Task: find the biaxial strain in the (110) plane at which the band gap of InAgI2 (I4/mcm) reaches 0.983 eV, within 0.010 eV. Each trial is an r2SCAN calculation in VASP. For this exercise, the available settings are limited to -1, 0, +1 and +2 %.

Starting at 0 %, the result is 1.054 eV. This is too high, and a single run does not show which way to go, so a second run is made at +2 %. It gives 1.219 eV.

The last two runs, joined by a straight line, point to about -0.9 %. At -1 %, the nearest setting available, the result is 0.978 eV. That is close enough to 0.983 eV to lie within the tolerance, so the search stops after three runs.

In the table that follows, the runs described above are given in the same order as they were run.

```json
[
  {"strain (%)": 0, "band gap (eV)": 1.054},
  {"strain (%)": 2, "band gap (eV)": 1.219},
  {"strain (%)": -1, "band gap (eV)": 0.978}
]
```